We wanted to find the strain along [0001] under uniaxial stress at which Si2Ge (P3m1) had a volume per atom of 20.60 Å³, give or take 0.02 Å³. For that we ran PBEsol in GPAW. Only the settings -3, -2, -1 and 0 % are admissible for the calculations.

Our first try was at -1 %, which came out at 20.86 Å³. At this point the value was too high. We knew that stretching a crystal usually gives it more volume, so we moved to -3 %, which gave 20.60 Å³. That was within the tolerance, so we stopped there.